### Dependence of the energy above the undeformed crystal of Ge (diamond) on the isotropic strain

I looked for the isotropic strain at which the energy above the undeformed crystal of Ge (diamond) reaches 16 meV/atom, within 2 meV/atom, by calculating it with r2SCAN in the unnamed plane-wave code. Only +0.5, +1, +1.5, +2, +2.5 and +3 % can be used as settings.

Starting at +3 %, I obtain 36 meV/atom. At this point the result was too high. It is known that the energy rises as the crystal is deformed further, so the next run used +1.5 % and gave 10 meV/atom. Since the results at +1.5 % and +3 % bracket the target, the next run was at +2.5 %, between the two. It yields 26 meV/atom. Because the results at +1.5 % and +2.5 % lie on either side of the target, I tried +2 % next. This gives 17 meV/atom. The value is within the tolerance, so the search was complete after four runs.